Goal: find which of 11 crystals that contain aluminium has a formation energy of −0.294 eV/atom, within 0.020 eV/atom. We calculate the formation energy one candidate at a time with PET-OMAD-S in UPET.

The table below gives the mean atomic mass, known in advance, for each candidate.

| candidate | mean atomic mass (u) |
|---|---|
| YAlInN3 (P3m1) | 45 |
| Al4Ag (I4/mmm) | 43 |
| AlIn5Sb4N2 (Pm) | 93 |
| HfAlTlBi2 (P-4m2) | 166 |
| NbAl6W (P4/mmm) | 55 |
| Al2Ga3P5 (R3m) | 42 |
| Al2SbP2N (I-4m2) | 42 |
| Ta2Al12WMo (Pmmm) | 60 |
| AlIn2AsP2 (I-4m2) | 66 |
| AlRe3 (Fm-3m) | 146 |
| Al3Ga2Sb4As (R3m) | 78 |

Among crystals that contain aluminium, a higher mean atomic mass mostly goes with a higher formation energy, according to earlier results. The search uses this to pick candidates.

We begin the search at HfAlTlBi2, which yields 0.145 eV/atom.

Above target, so a lower mean atomic mass is next: AlIn5Sb4N2 (93 u) gives 0.105 eV/atom.

The result lies above the target. Next is Al2Ga3P5, whose mean atomic mass is lower (42 u), and it yields −0.467 eV/atom.

The linear estimate from the last two results points to a mean atomic mass near 57 u. The closest remaining candidate is NbAl6W, at 55 u. Result: −0.276 eV/atom.

The result meets the target of −0.294 eV/atom, so this crystal is the answer.